Among 14 crystals that contain selenium, one with a band gap of 1.37 eV, within 0.06 eV, is sought. Calculations use LDA in Elk 10.4.9, for one candidate at a time. The crystal structures had been relaxed with PBE before these calculations. Each candidate is listed below with its known mean atomic mass.

| candidate | structure | mean atomic mass (u) |
|---|---|---|
| YHSe | P-6m2 | 56.30 |
| CdSnSeS | P4/mmm | 85.54 |
| Hg2SeS | P3m1 | 128.05 |
| Mg2Zn2SeS3 | P3m1 | 44.32 |
| MgCdSe2 | P3m1 | 73.66 |
| Cd2SeS | P3m1 | 83.96 |
| Zn3CdSe4 | P-43m | 78.05 |
| YSe | rock salt | 83.94 |
| Y4P2Se3 | P-43m | 72.72 |
| Zn2Hg2SeS3 | P3m1 | 88.39 |
| ZnSe | rock salt | 72.18 |
| Li2Se | antifluorite | 30.95 |
| CdHgTeSe | Pmm2 | 129.89 |
| ZnCd2Se3 | I-4m2 | 87.85 |

Among crystals that contain selenium, earlier results link a higher mean atomic mass to a smaller band gap in most cases. This guides the search. For CdHgTeSe, the first candidate, the band gap is 0.00 eV. Since the result is too low, Cd2SeS comes next. Its mean atomic mass of 83.96 u is lower. The calculation gives 0.40 eV. The value falls short of the target. A lower mean atomic mass is called for. YHSe has 56.30 u and gives 1.36 eV. This crystal meets the target of 1.37 eV. No more candidates need testing.